Problem: find one of 13 films that contain oxygen with an ionisation energy of 6.708 eV, allowing 0.100 eV. Calculations use optB88-vdW in SIESTA 5.4.2, one candidate at a time. Before the calculations, each structure was relaxed using PBE.

Values of band gap for the candidates, known from earlier calculations, are given in the table.

| candidate | crystal structure | film | band gap (eV) |
|---|---|---|---|
| Li2Nb2SeO5(10-11) | – | 9 Å, Se at the surface | 2.02 |
| Ta2O5(010) | Cmmm | 19.7 Å | 0.86 |
| MgZnO2(010) | Cm | 6.6 Å | 2.26 |
| LiNbO3(10-11) | – | 9 Å, O at the surface | 3.56 |
| HfTiO4(001) | C2/m | 19.5 Å | 2.96 |
| SiO2(110) | I-4 | 12.5 Å | 3.83 |
| Li2Nb2SO5(10-11) | – | 9 Å, S at the surface | 2.36 |
| HfGeO4(100) | Cmmm | 6.6 Å | 1.40 |
| ZrGeO4(001) | I4_1/a | 10.7 Å | 3.50 |
| HfO2(100) | P4_2/nmc | 7.2 Å | 3.78 |
| BaWO4(001) | I4_1/a | 6.5 Å | 4.54 |
| AlCuO2(11-20) | P6_3/mmc | 7.2 Å | 1.61 |
| LiLa2RuO6(010) | P2_1/c | 11.6 Å | 0.34 |

For films that contain oxygen, earlier results indicate that the ionisation energy is mostly higher where the band gap is larger. The choice of candidates follows this trend. The first run concerns AlCuO2(11-20) and gives 5.103 eV. The result is below target, so a larger band gap is called for. ZrGeO4(001) has 3.50 eV and comes out at 7.567 eV. From the last two results, a linear estimate gives a band gap of roughly 2.84 eV. Among the candidates left, HfTiO4(001) is nearest with 2.96 eV. The result is 8.359 eV. The result for HfTiO4(001) moved away from the target, against the rule of thumb. The band gap is therefore not the only factor. The search continues. Since the value is too high, the next candidate is Li2Nb2SeO5(10-11), whose band gap is smaller (2.02 eV). Result: 6.699 eV. This crystal is the one sought, and the search ends.